### Finding the biaxial strain in its plane that gives HfTeSe (single layer) a chosen mean nearest-neighbour distance

We want the mean nearest-neighbour distance of HfTeSe (single layer) to come to 2.7634 Å, give or take 0.0020 Å, by changing the biaxial strain in its plane. Each run is a calculation with PBEsol in VASP 6.6.1. Only the following settings are available for runs: 0, +1.5, +3 and +6 %.

At +1.5 %, the starting point, the result is 2.7309 Å. Here stretching a crystal usually moves its atoms apart. With the value so far too low, that places the next run at +6 %, and the result there is 2.7640 Å. The value falls within the tolerance, so no further runs are needed. In all, the search took two runs. An interpolation between the runs places the exact value of 2.7634 Å at about +5.92 %.